The goal is a volume per atom of 13.56 Å³ for Si4GeSnC4 (P3m1), with a tolerance of 0.03 Å³. We vary the biaxial strain in the (11-20) plane and calculate each case with SevenNet-0 in SevenNet 0.13.0. The choice is restricted. Runs are possible at -1.6, -0.8, 0, +0.8 and +1.6 %, and not at values in between.

The search begins at +1.6 %, and this run gives 13.67 Å³. Here the result is too high. Since stretching a crystal usually gives it more volume, we can tell where to look rather than guess. The next run uses 0 %, and it yields 13.41 Å³.

From the last two points, a straight line predicts the target at roughly +0.92 %. At +0.8 %, the nearest available setting, we get 13.54 Å³. The result lies within the tolerance, so no further runs are needed.